The density of PdWGe (P-62m) depends on the share of Ge replaced by Si. Using PET-OMat-S in UPET 0.3.1, we search for the setting that brings it to 12.683 g/cm³, within 0.040 g/cm³. The setup permits calculations at 0, 33.3, 66.7 and 100 %, and no other values can be chosen.

A first calculation is made at 66.7 %. The result is 12.399 g/cm³. The value is below the target, and one run alone does not indicate the direction of change. A second run at 0 % gives 12.990 g/cm³.

According to a straight line through the last two points, the target lies at roughly 35 %. At 33.3 %, the nearest available setting, the value is 12.674 g/cm³. This agrees with the target of 12.683 g/cm³ within the tolerance, which concludes the search after three runs.